### Required biaxial strain in the (110) plane for a given maximum atomic spin moment of VFe3N (P4/mmm)

I need the biaxial strain in the (110) plane at which VFe3N (P4/mmm) has a maximum atomic spin moment of 2.09 μB, with a tolerance of 0.01 μB. To find it I ran LDA calculations in the unnamed code at several settings. The settings open to me are -1.5, -1, -0.5 and 0 %. Nothing in between can be run.

Starting point: -1 %, with a result of 2.13 μB. This is above the target, but one run alone does not show the trend. The second run, at -0.5 %, gives 2.16 μB. From the last two runs, a linear estimate points to about -1.67 %, so I chose -1.5 % as the nearest available setting. It gives 2.09 μB. This value is acceptable, and I stopped the search.